Choosing from crystals that contain chlorine on the basis of density of states near the Fermi level

Candidates are drawn from 12 crystals that contain chlorine, and for each in turn the density of states near the Fermi level is calculated with r2SCAN in VASP. The aim is a value of 0.444 states/eV per atom, within 0.010 states/eV per atom. The crystal structures had previously been relaxed with PBE+D3(BJ). For all candidates the mean atomic mass is available in advance:

| candidate | structure | mean atomic mass (u) |
|---|---|---|
| VAsCl | P3m1 | 53.8 |
| NbSbP2Cl2 | P3m1 | 57.9 |
| VWAs2Cl2 | P-6m2 | 75.9 |
| TaSbAs2Cl2 | P3m1 | 87.2 |
| CrWAs2Cl2 | P-6m2 | 76.1 |
| In4P3Cl3 | P-1 | 65.9 |
| MgMnPCl | R3m | 36.4 |
| NbPCl | P-6m2 | 53.1 |
| BeCuCl4 | P-4m2 | 35.7 |
| TaBi2SbCl2 | P-6m2 | 131.9 |
| ZrMoPCl | Pmm2 | 63.4 |
| ZnCuCl4 | P-4m2 | 45.1 |

Within crystals that contain chlorine, earlier work shows that a higher density of states near the Fermi level is mostly found together with a higher mean atomic mass, and candidates are chosen accordingly.

1. For VWAs2Cl2, the first candidate, the density of states near the Fermi level comes out at 0.563 states/eV per atom.
2. With the result above the target, VAsCl follows, having a mean atomic mass of 53.8 u, which is lower. Its result is 0.479 states/eV per atom.
3. Drawing a straight line through the two latest results gives a mean atomic mass of roughly 44.6 u. ZnCuCl4, with 45.1 u, is nearest among those remaining and returns 0.448 states/eV per atom.

With 0.448 states/eV per atom, ZnCuCl4 satisfies the target of 0.444 states/eV per atom, after three runs.